Among 11 selenium-doped crystals, a crystal with a maximum gap near the Fermi level of 0.54 eV, within 0.10 eV, is sought. Candidates are calculated one after the other with PBEsol in the unnamed plane-wave code. Earlier calculations provide the change in volume per atom of every candidate, as shown below.

| candidate | crystal structure | defect | change in volume (%) |
|---|---|---|---|
| MgCu2SiS4 | Pmn2_1 | Se-doped, cell of 32 atoms | 1.010 |
| ZnCdHgS3 | Cm | Se-doped, cell of 36 atoms | 0.742 |
| SiB3 | Imma | Se-doped, cell of 64 atoms | 0.967 |
| CaLa2S4 | I-42d | Se-doped, cell of 28 atoms | 0.834 |
| BeO | P4_2/mnm | Se-doped, cell of 32 atoms | 7.399 |
| GaP | zinc blende | Se-doped, cell of 32 atoms | 1.641 |
| NbInO4 | P2/c | Se-doped, cell of 24 atoms | 6.619 |
| Mg2GeO4 | spinel | Se-doped, cell of 56 atoms | 3.473 |
| MoBi6O12 | R-3 | Se-doped, cell of 38 atoms | 9.131 |
| SrAl4O7 | C2/c | Se-doped, cell of 24 atoms | 4.622 |
| InN | wurtzite | Se-doped, cell of 48 atoms | 0.087 |

Earlier results for selenium-doped crystals show that those with a larger change in volume per atom mostly have a larger maximum gap near the Fermi level. This trend is used to guide the choice of candidates. A first calculation was made for Se-doped SrAl4O7, giving 3.16 eV. The last result lies above the target, which points to a crystal with a smaller change in volume per atom. Se-doped InN, at 0.087 %, produces 0.26 eV. The linear estimate based on the last two results is a change in volume per atom of about 0.525 %. Since Se-doped ZnCdHgS3, with 0.742 %, comes nearest among the remaining candidates, it was chosen, and 0.60 eV was found. This is the crystal that was looked for, and no further candidates are examined. In total, three runs were required.